Finding the share of Mg replaced by Li that gives MgAg (CsCl type) a chosen volume per atom

At which share of Mg replaced by Li does the volume per atom of MgAg (CsCl type) reach 16.106 Å³, within 0.100 Å³? This is answered by calculations with PBEsol in GPAW 26.7.0. Calculations are available only at the following settings: 0, 33.3, 66.7 and 100 %.

We begin at 100 %, which yields 15.185 Å³. The starting setting was the most extreme one available, and the value it produced was too low. It follows that the answer must lie among the settings on one side only. The next step therefore takes 66.7 %, with the result 16.127 Å³. The result lies close enough to the target of 16.106 Å³, and the search stops after two runs. For reference, interpolating between the runs gives about 67.4 % as the setting for exactly 16.106 Å³.